We look for a crystal among 8 films with (111) faces with a net spin moment per atom of 2.54 μB, to within 0.04 μB. Each candidate is calculated separately, using AM05 in SIESTA. We did not relax the structures with the same method: that step was done with PBEsol. We start from the density of states near the Fermi level of the candidates, taken from earlier calculations and collected in the table below.

```
candidate	crystal structure	film	DOS within 0.2 eV of the Fermi level (states/eV per atom)
Fe2Co3Ni3(111)	–	8 Å, Co at the surface	1.01
CoPd(111)	–	8 Å, Pd at the surface	0.87
Co(111)	–	8 Å, Co at the surface	0.79
FeCo(111)	–	8 Å, Fe at the surface	1.28
Fe2Ni3Pt3(111)	–	8 Å, Pt at the surface	0.81
CoAu(111)	–	8 Å, Au at the surface	0.42
Fe(111)	bcc	5.6 Å	1.47
FeNi3(111)	–	8 Å, Ni at the surface	0.84
```

The search is guided by a trend seen in earlier results for films with (111) faces. Those with a higher density of states near the Fermi level mostly also have a larger net spin moment per atom. The search begins with FeCo(111), whose net spin moment per atom is 2.02 μB. The result is below the target. We move to a crystal with a higher density of states near the Fermi level, Fe(111) at 1.47 states/eV per atom, and obtain 2.52 μB. Since this matches 2.54 μB within the tolerance, the search ends with this crystal.